We look for the biaxial strain in the (11-20) plane that brings the mean nearest-neighbour distance of LiNbO2 (P6_3/mmc) to 2.09 Å, within 0.01 Å, calculating each setting with PET-MAD-S 1.6 in UPET. The settings available for the runs are -2, -1, 0, +1 and +2 %, and no others.

The first run, at 0 %, gives 2.12 Å. The current value is too high. From physics, stretching a crystal usually moves its atoms apart. That points us to −2 %, and the run gives 2.07 Å. The linear estimate from the last two runs puts the target near −1.2 %. We run at −1 %, the closest setting available, and get 2.09 Å. That result is close enough to the target of 2.09 Å, and we stop after three runs.